Calculations with PBE, performed in the unnamed code, are used to determine the biaxial strain in the (10-10) plane at which the mean nearest-neighbour distance of SiC (P6_3mc) equals 1.900 Å to within 0.002 Å. Calculations are available only at the following settings: -3, -1.5, 0, +1.5 and +3 %.

The first run, at 0 %, gives 1.895 Å. The result up to this point is too low. Given that stretching a crystal usually moves its atoms apart, the setting +1.5 % is examined next. It gives 1.900 Å. This agrees with the target of 1.900 Å within the tolerance, and the search ends after two runs.